### Looking for a crystal with a chosen maximum zone-centre phonon frequency without LO shift among crystals of space group R-3

I tried to identify which of 15 crystals of space group R-3 has a maximum zone-centre phonon frequency without LO shift matching 314.37 cm⁻¹ within 30.00 cm⁻¹. For this I ran PBE calculations in VASP, one candidate at a time. The following table shows the mean nearest-neighbour distance of the candidates, as known from earlier calculations.

| candidate | mean nearest-neighbour distance (Å) |
|---|---|
| CaSnF6 | 2.0346 |
| MgTiB2O6 | 1.5230 |
| CaTiO3 | 1.9720 |
| RbAsF6 | 1.9261 |
| CaSnB2O6 | 1.5588 |
| In2S3 | 2.6174 |
| La2ScAlO6 | 2.0457 |
| CaSc2SnO6 | 2.0889 |
| TaNbAg2O6 | 2.0947 |
| SrSnB2O6 | 1.5747 |
| CsSbF6 | 2.0822 |
| Sc3GaO6 | 2.0316 |
| KSbN2O8 | 1.5578 |
| CdTiO3 | 1.9658 |
| LiBiO3 | 2.1164 |

Among crystals of space group R-3, a larger mean nearest-neighbour distance mostly goes with a lower maximum zone-centre phonon frequency without LO shift, according to earlier results. This helped me decide which candidate to try. The search started with Sc3GaO6, whose maximum zone-centre phonon frequency without LO shift turned out to be 624.41 cm⁻¹. Since the result was above the target, I moved to a larger mean nearest-neighbour distance and tried LiBiO3 (2.1164 Å), which gave 518.36 cm⁻¹. Because the result was too high, I looked for a larger mean nearest-neighbour distance and chose In2S3 at 2.6174 Å. I got 306.84 cm⁻¹. This crystal matches the target of 314.37 cm⁻¹ within the tolerance, which ended my search.